# Reaching a wanted Fermi velocity in HgPbTeSe (P4/mmm) by adjusting the pressure

For HgPbTeSe (P4/mmm), we look for the pressure that brings the Fermi velocity to 7.173 ×10⁵ m/s, allowing a deviation of 0.080 ×10⁵ m/s, and we do so by running PBEsol calculations in FLEUR. Here the choice is limited: a run can be performed at 0, 2, 4 and 6 GPa, and at no other setting.

Starting at 4 GPa, we obtain 7.418 ×10⁵ m/s. We are above the target and need a second point to see which way to go. At 2 GPa the calculation gives 7.000 ×10⁵ m/s. The search ends without a setting that hits the target. The results for the neighbouring settings 2 GPa and 4 GPa bracket 7.173 ×10⁵ m/s, but neither lies within the tolerance. Interpolating linearly between them, the target would be reached at about 2.8 GPa, while the closest actual result is that of 2 GPa, 7.000 ×10⁵ m/s.